You vary the share of Na replaced by Li for Na2CO3 (P6_3/mmc) until its lattice parameter a comes to 5.053 Å within 0.020 Å. The calculations run in the unnamed code with PBEsol. For this task, you pick your runs from 0, 25, 50, 75 and 100 % and from nothing else.

The search begins at 25 %, which gives 5.150 Å. Too high, and with only one point you cannot tell the direction. The next run, at 50 %, gives 5.067 Å. This lies within the tolerance, so the search stops.